The task is to find the pressure at which ZnCd3Te3Se (R3m) has a mean nearest-neighbour distance of 2.660 Å, within 0.001 Å. Each trial is an LDA calculation in SIESTA 5.4.2. The settings at which a run can be made are 0, 0.5, 1 and 1.5 GPa, and none besides.

The opening run is made at 1.5 GPa, and it returns 2.637 Å. As the current value is too low and pressure usually brings the atoms closer together, the search moves to 1 GPa. This gives 2.645 Å. A linear estimate from the last two runs puts the target at roughly 0.06 GPa. The nearest setting we can use is 0 GPa, and there the result is 2.660 Å. This lies within the tolerance, so we are finished after three runs.